# Selection of crystals that contain germanium by maximum zone-centre phonon frequency without LO shift

Which of 15 crystals that contain germanium has a maximum zone-centre phonon frequency without LO shift of 481 cm⁻¹, within a tolerance of 20 cm⁻¹? To answer this, the maximum zone-centre phonon frequency without LO shift is computed for each candidate in turn with PET-MAD-S 1.6 in UPET 0.3.1. Previous calculations have established the mean nearest-neighbour distance of each candidate, and these values are summarized in the table.

| candidate | structure | mean nearest-neighbour distance (Å) |
|---|---|---|
| TiTaSi2Ge2 | F222 | 2.5704 |
| Si2Ge3Pb5 | Cm | 2.6314 |
| Nb5Ge2SnC2 | R3m | 2.2932 |
| W2SiGe | P-6m2 | 2.5160 |
| Ge4Se3S | P4/mmm | 2.7651 |
| GePb3C2 | P3m1 | 2.3785 |
| TaGe2B | R3m | 2.3630 |
| Tl2GeSnCl6 | P4/mmm | 2.8294 |
| Ge7C | P-43m | 2.2187 |
| CoGe | P2_13 | 2.3466 |
| Ge5Se4S | Immm | 2.7803 |
| Ge3SnPb4 | R3m | 2.7477 |
| HfSi2Ge2C | P3m1 | 2.1897 |
| Si5Ge6Sn | C2 | 2.4185 |
| ZnRh2Ge3 | Fmm2 | 2.5677 |

For crystals that contain germanium, the maximum zone-centre phonon frequency without LO shift has been found in most cases to decrease as the mean nearest-neighbour distance increases, which informs the selection of the next candidate. The initial candidate, ZnRh2Ge3, gives a value of 277 cm⁻¹. The value lies below the target. The next candidate is therefore Nb5Ge2SnC2, with a smaller mean nearest-neighbour distance of 2.2932 Å, and its calculation yields 652 cm⁻¹. According to a straight line through the two most recent results, the target corresponds to a mean nearest-neighbour distance of about 2.4184 Å. The candidate closest to this value is Si5Ge6Sn, with 2.4185 Å, and it produces 401 cm⁻¹. A linear estimate based on the last two calculations gives a mean nearest-neighbour distance of approximately 2.3786 Å. The search continues with GePb3C2, whose mean nearest-neighbour distance of 2.3785 Å is the nearest available, and obtains 467 cm⁻¹. The result matches the target of 481 cm⁻¹, so this crystal is the one sought, found after four runs.